Goal: the biaxial strain in the (001) plane at which the strain normal to the plane of HfCl4 (P2/c) reaches -0.572 %, within 0.070 %. Calculations with PET-OMat-S+D3(BJ) in UPET answer this. The available settings are limited to -1.5, -0.75, +0.75 and +1.5 %.

The first run, at -0.75 %, gives 0.482 %. So far the result is too high, and a crystal that is stretched in a plane usually gets thinner across it. The search therefore moves to +1.5 %, giving -0.799 %.

A straight line through the last two runs reaches the target at about +1.10 %. The nearest available setting, +0.75 %, gives -0.439 %. Outcome: no suitable setting. The results for the neighbours +0.75 % and +1.5 % enclose -0.572 %, both outside the tolerance. +0.75 % is closest, giving -0.439 %. The line through both results meets the target at roughly +1.03 %.